For Sc2GaInO6 (P-3m1), the strain along [0001] under uniaxial stress that gives a mean nearest-neighbour distance of 2.0797 Å, within 0.0008 Å, is sought here with PBE in CP2K. The accessible settings are limited to -1.5, -0.75, 0, +0.75 and +1.5 %, and no intermediate values can be run.

At +0.75 %, the first run gives 2.0896 Å. Physically, stretching a crystal usually moves its atoms apart. The value so far being too high, the next run uses -0.75 % and produces 2.0812 Å.

The last step went the right way but not far enough, so the next run is at -1.5 %, further on. It gives 2.0772 Å. Results for the neighbouring settings -1.5 % and -0.75 % lie on either side of the target of 2.0797 Å, and both miss the tolerance. Closest is -0.75 %, which gives 2.0812 Å. A linear estimate between the two puts the target at about -1.03 %.

All runs described above are listed below in the order in which they were made.

| strain (%) | mean nearest-neighbour distance (Å) |
|---|---|
| 0.75 | 2.0896 |
| -0.75 | 2.0812 |
| -1.5 | 2.0772 |